## Search for a given change in volume per atom in scandium-doped crystals

Question: which of 13 scandium-doped crystals has a change in volume per atom of -0.71 %, within 0.06 %? The change in volume per atom is calculated with GFN1-xTB in tblite, one candidate at a time. Each candidate's distance to the site's neighbours, taken from earlier calculations:

| candidate | crystal structure | defect | mean distance to neighbours (Å) |
|---|---|---|---|
| W3MoS8 | P-6m2 | Sc-doped, cell of 48 atoms | 2.43 |
| Ti8C5 | R-3m | Sc-doped, cell of 26 atoms | 2.32 |
| Nb | bcc | Sc-doped, cell of 32 atoms | 3.01 |
| Rh | fcc | Sc-doped, cell of 27 atoms | 2.72 |
| Ti | fcc | Sc-doped, cell of 27 atoms | 2.97 |
| Si4SnC5 | P3m1 | Sc-doped, cell of 40 atoms | 2.05 |
| WMoSe2S2 | P-6m2 | Sc-doped, cell of 24 atoms | 2.47 |
| TiMoSe2S2 | P-6m2 | Sc-doped, cell of 24 atoms | 2.46 |
| NbMoS4 | P-6m2 | Sc-doped, cell of 24 atoms | 2.48 |
| VC | rock salt | Sc-doped, cell of 32 atoms | 2.15 |
| TiS2 | I4_1/amd | Sc-doped, cell of 24 atoms | 2.43 |
| TiVC2 | P4/mmm | Sc-doped, cell of 32 atoms | 2.14 |
| NbWMo2S8 | P3m1 | Sc-doped, cell of 36 atoms | 2.47 |

Earlier results for scandium-doped crystals show that a larger distance to the site's neighbours mostly goes with a larger change in volume per atom, which guides the choice.

The search starts with Sc-doped NbWMo2S8, which gives 0.50 %. This is too high. The next candidate should have a smaller distance to the site's neighbours. Sc-doped Si4SnC5, at 2.05 Å, gives -1.53 %. The linear estimate from the last two results is a distance to the site's neighbours of about 2.22 Å. The closest remaining candidate is Sc-doped VC, at 2.15 Å: 0.24 %. A straight line through the last two results puts the target at a distance to the site's neighbours of about 2.10 Å. Of those left, Sc-doped TiVC2 comes nearest (2.14 Å) and gives -0.72 %. This crystal fits the target, so the search stops here.